### A target isotopically pure lattice thermal conductivity at 300 K among crystals with the cubic perovskite structure that contain fluorine

Calculations with PBEsol in VASP are run on one candidate at a time to find which of 8 crystals with the cubic perovskite structure that contain fluorine has an isotopically pure lattice thermal conductivity at 300 K of 1.8 W/(m K), within 0.1 W/(m K).

Values of the Debye temperature for all candidates, taken from earlier calculations, appear in the following table.

| candidate | elastic Debye temperature (K) |
|---|---|
| CsCdF3 | 277 |
| BaLiF3 | 425 |
| CsCaF3 | 333 |
| CsMgF3 | 394 |
| KMgF3 | 551 |
| ZnTlF3 | 282 |
| RbZnF3 | 383 |
| RbMgF3 | 466 |

Among crystals with the cubic perovskite structure that contain fluorine, earlier results indicate that a higher Debye temperature mostly goes with a higher isotopically pure lattice thermal conductivity at 300 K, so the search was steered by the Debye temperature of each candidate.

1. A first calculation, for RbMgF3, returns 5.0 W/(m K).
2. That result is too high, so the next candidate is a crystal with a lower Debye temperature: ZnTlF3, whose Debye temperature is 282 K. It gives 1.8 W/(m K).

At 1.8 W/(m K), the result for ZnTlF3 is close enough to 1.8 W/(m K), and the search stops after two runs.